Search of crystals that contain molybdenum for a given shear modulus

PET-OMAD-S calculations in UPET 0.3.1, one candidate at a time, seek a shear modulus of 93.57 GPa (within 3.00 GPa) among 10 crystals that contain molybdenum.

Earlier calculations provide the formation energy of every candidate, listed below.

```
candidate,structure,formation energy (eV/atom)
NbRuMo2,F-43m,-0.0436
HfMoC,P3m1,-0.4886
TaMoSi,P-62m,-0.5882
NbW2Mo,C2/m,-0.0413
TaWMoN3,P-6m2,-0.7343
TaWMoP3,P3m1,-0.7504
VMo3,Cmmm,-0.0649
ZrHf2MoSi8,C222,-0.5995
Ta2NbMoC4,Cm,-0.4840
HfMoN2,P-3m1,-1.0122
```

Among crystals that contain molybdenum, those with a higher formation energy have mostly had a lower shear modulus in earlier results, and the choice of candidates follows this. The first candidate is HfMoN2, with a shear modulus of 153.29 GPa. Too high. Next is Ta2NbMoC4, whose formation energy is higher at -0.4840 eV/atom, giving 156.94 GPa. Ta2NbMoC4 moved the result away from the target, so the formation energy is not the only factor. The search continues. To bring the value down, NbW2Mo with a higher formation energy (-0.0413 eV/atom) is calculated next: 92.79 GPa. The result is within the tolerance, and this crystal is the one sought.